**NaBiS2 (R-3m): the biaxial strain in the (0001) plane that gives a wanted minimum direct gap**

Using SIESTA and LDA, we sought the biaxial strain in the (0001) plane at which the minimum direct gap of NaBiS2 (R-3m) comes to 1.34 eV, with a tolerance of 0.01 eV. The possible settings are 0, +0.75, +1.5 and +2.25 %, and no others.

A first calculation at 0 % yields 1.49 eV. With the first run at an extreme setting and its value too high, the search can only continue to one side. +0.75 % gives 1.42 eV.

A straight line through the last two runs reaches the target near +1.61 %. The nearest available setting, +1.5 %, gives 1.36 eV. Right direction, too short a step. Going on to +2.25 % gives 1.30 eV. No setting meets the target. +1.5 % and +2.25 % are neighbouring settings whose results bracket 1.34 eV, but neither is within tolerance. The closest is +1.5 %, with 1.36 eV, and a straight line between the two reaches the target at about +1.75 %.